### Finding the share of Si replaced by Ti at which SiO2 (P3_221) attains a chosen maximum zone-centre vibration frequency

The aim here is to find at which share of Si replaced by Ti the maximum zone-centre vibration frequency of SiO2 (P3_221) comes to 958.56 cm⁻¹, within 9.00 cm⁻¹. I answer this with PBE calculations in VASP. Calculations can be carried out only at the following settings: 0, 33.3, 66.7 and 100 %.

The initial calculation at 33.3 % resulted in 1093.42 cm⁻¹. The result is too high, but one point cannot show the direction of change, so I added a run at 66.7 %. This gave 1029.11 cm⁻¹.

I continued in the same direction to 100 %, as the last step had not gone far enough. This yielded 952.83 cm⁻¹. The result agrees with the target within the tolerance, and the search was complete after three runs. Between the computed settings, 958.56 cm⁻¹ would be reached exactly at approximately 97.5 %.

The table below lists all the runs described above in the order in which I carried them out.

| share replaced (%) | max. vibration at Γ (cm⁻¹) |
|---|---|
| 33.3 | 1093.42 |
| 66.7 | 1029.11 |
| 100 | 952.83 |